The question here is at which biaxial strain in the (0001) plane the volume per atom of SiGe (P-3m1) reaches 21.080 Å³, within 0.080 Å³. I answer it with calculations using Tersoff in LAMMPS. Runs are possible only at the following settings: -2.4, -1.2, 0, +1.2 and +2.4 %.

Starting at +1.2 %, the calculation gives 21.680 Å³. The value so far is too high. Since stretching a crystal usually gives it more volume, the next run moves to 0 %, which gives 21.280 Å³.

Closer, but not there yet. I continue to −1.2 % and get 20.891 Å³. The search ends without a match. The target of 21.080 Å³ lies between the results of −1.2 % and 0 %, which are neighbours among the available settings, yet both fall outside the tolerance. −1.2 % comes closest, at 20.891 Å³. Interpolating linearly between the two gives about −0.6 % for the target.